At which pressure does the lattice parameter a of CdHgTeS (P4/mmm) reach 3.997 Å, within 0.003 Å? Calculations with PBEsol in Quantum ESPRESSO answer this. Calculations are available only at the following settings: 0, 1.5, 3 and 4.5 GPa.

At 1.5 GPa, the result is 4.019 Å.

So far the result is too high. It is known that pressure usually shortens the lattice parameters. The search therefore continues with 3 GPa and obtains 3.996 Å.

The result is close enough to the target of 3.997 Å, and the search stops here.